This section looks for the biaxial strain in the (001) plane at which the volume per atom of Cd2SeS (P-4m2) comes to 26.386 Å³ (to within 0.030 Å³). The calculations use PET-OMAD-S in UPET 0.3.1. Runs are possible at -3.6, -2.4, -1.2 and 0 % and at no other settings.

The first run, at -1.2 %, gives 26.208 Å³. The current value is too low. It is known that stretching a crystal usually gives it more volume, so the appropriate next step is 0 %, for which the value is 26.384 Å³. This meets the target. The setting sought is 0 %, where the value is 26.384 Å³, and two runs were needed to find it.